To find the strain along [110] under uniaxial stress at which the volume per atom of SiGeS4 (I-4) comes to 24.725 Å³ within 0.020 Å³, we ran PBE calculations in GPAW. Calculations could be set up at 0, +1.2, +2.4 and +3.6 % and at no other settings.

Starting at 0 %, we obtained 24.255 Å³.

Because stretching a crystal usually gives it more volume and the last result was too low, the next setting followed directly: +2.4 %. Its run gave 24.572 Å³.

A linear estimate from the last two runs gave about +3.6 %. At +3.6 %, the nearest available setting, the result was 24.730 Å³.

With that, the target was met and the search was closed.

The following table lists the runs in the order in which they were done.

```
strain (%)  volume per atom (Å³)
0                         24.255
2.4                       24.572
3.6                       24.730
```